Target band gap of SiGeSn2O8 (I-4): scan over biaxial strain in the (100) plane

Calculations with PBEsol in VASP were used to find the biaxial strain in the (100) plane giving SiGeSn2O8 (I-4) a band gap of 1.44 eV, within 0.01 eV. Only the settings -0.75, 0, +0.75 and +1.5 % were available for the runs.

The search began at 0 %, which gave 1.59 eV. The value was too high. With only one run, the direction was unknown, so a second run followed at +1.5 %, giving 1.44 eV. The result fell within the tolerance, and no further runs were needed.